The minimum direct gap of crystals that contain lutetium and a search for a target value

The task: among 14 crystals that contain lutetium, find one whose minimum direct gap is 4.64 eV, within 0.20 eV. We run r2SCAN+rVV10 in the unnamed code for one crystal at a time.

From earlier calculations, each candidate has a known mean nearest-neighbour distance. The table collects them.

\begin{tabular}{lrr}
\hline
candidate & structure & mean nearest-neighbour distance (Å) \\
\hline
La3LuO6 & Cm & 2.302 \\
LuCuCl2F2 & P4mm & 2.300 \\
LaLuGa2O6 & I-42m & 2.035 \\
Lu2Si2O7 & C2/m & 1.729 \\
Lu2Sn2O7 & Fd-3m & 2.090 \\
Lu4ScAl2GaO12 & R3 & 1.994 \\
Lu2Ti2O7 & Fd-3m & 2.004 \\
LuPbAsI2 & P-6m2 & 3.024 \\
LuAuO2 & P6\_3/mmc & 2.074 \\
Lu3YNi4Sb4 & P-43m & 2.688 \\
Lu2Zr2O7 & Fd-3m & 2.120 \\
Lu2Cl3F3 & P-6m2 & 2.493 \\
Ba3Lu2O6 & I4/mmm & 2.256 \\
Lu2Ge2O7 & Fd-3m & 1.955 \\
\hline
\end{tabular}

Among crystals that contain lutetium, a larger mean nearest-neighbour distance mostly goes with a smaller minimum direct gap, according to earlier results. That helps us pick the next candidate. First candidate: LuPbAsI2. Its minimum direct gap is 1.22 eV. That is too low. So next we pick a crystal with a smaller mean nearest-neighbour distance: Ba3Lu2O6, at 2.256 Å. It gives 2.85 eV. Too low. The next candidate should have a smaller mean nearest-neighbour distance. We choose Lu2Si2O7, whose mean nearest-neighbour distance is 1.729 Å, and get 5.23 eV. A linear estimate through the last two points gives a mean nearest-neighbour distance of about 1.860 Å. Among the remaining crystals, Lu2Ge2O7 is nearest (1.955 Å). We get 4.53 eV. That is close enough to 4.64 eV. This crystal is the one we wanted.